Among 13 crystals of four elements, I looked for a basal-plane product of resistivity and mean free path of 13.8 ×10⁻¹⁶ Ω m² to within 0.5 ×10⁻¹⁶ Ω m², calculating one candidate at a time with r2SCAN in the unnamed code.

Earlier calculations already give the volume per atom of each candidate, and I have collected them in the table below.

\begin{tabular}{lrr}
\hline
candidate & structure & volume per atom (Å³) \\
\hline
HfNiRuSi2 & I-4m2 & 14.25 \\
ZrHf2C2N & P3m1 & 12.39 \\
RuMoSiC & P3m1 & 12.08 \\
ZrTaNbRu3 & P4mm & 16.32 \\
TaWMoP3 & R3 & 14.87 \\
Ti2MoCN2 & I4/mmm & 9.81 \\
NbMo2CN2 & I4mm & 10.80 \\
TaWSi2Ge2 & P4/mmm & 14.70 \\
Sr2NiCuAs2 & P-6m2 & 21.92 \\
CuAuPd2Sn & P3m1 & 17.87 \\
AuPdSnSb & P3m1 & 21.78 \\
HfNbVN3 & I4mm & 10.57 \\
Hf2TiC2N & P3m1 & 11.49 \\
\hline
\end{tabular}

Earlier results for crystals of four elements show that those with a larger volume per atom mostly have a larger basal-plane product of resistivity and mean free path, and I used this to guide my choice.

The first candidate is TaWSi2Ge2, and its basal-plane product of resistivity and mean free path comes out as 17.9 ×10⁻¹⁶ Ω m².

The value is too high, so the next candidate has a smaller volume per atom: Hf2TiC2N, at 11.49 Å³, giving 12.8 ×10⁻¹⁶ Ω m².

The linear estimate from the last two results is a volume per atom of about 12.12 Å³. RuMoSiC, with 12.08 Å³, is nearest among those left and gives 7.5 ×10⁻¹⁶ Ω m².

With RuMoSiC, the value went the wrong way despite the rule of thumb. Clearly the volume per atom is not the whole story, and the search continues. Since the value is too low, I chose HfNiRuSi2, with a volume per atom of 14.25 Å³, which is larger. The result is 16.2 ×10⁻¹⁶ Ω m².

That is too high, so next comes a crystal with a smaller volume per atom: ZrHf2C2N, with 12.39 Å³. It gives 13.6 ×10⁻¹⁶ Ω m².

That meets the target of 13.8 ×10⁻¹⁶ Ω m², so this crystal is the one.